The aim of this part of the work was to locate the biaxial strain in the (0001) plane for which the band gap of Mg4TeSeS2 (P3m1) equals 0.857 eV within a tolerance of 0.020 eV. The calculations were carried out with rev-vdW-DF2 in Quantum ESPRESSO 7.5. All calculations were performed on structures that had previously been relaxed with PBE. Since runs are possible only at -4.5, -3, -1.5 and 0 %, the answer is restricted to these values.

Starting at 0 %, we obtain 1.262 eV. With the first run at the edge of the range giving too high a value, the search could continue in one direction only, and the run at -3 % then gave 1.027 eV. The straight line defined by the last two results crosses the target at approximately -5.2 %, so the next run was made at -4.5 %, the nearest available setting. It yields 0.867 eV. This is close enough to the target of 0.857 eV to fall within the tolerance, which ended the search.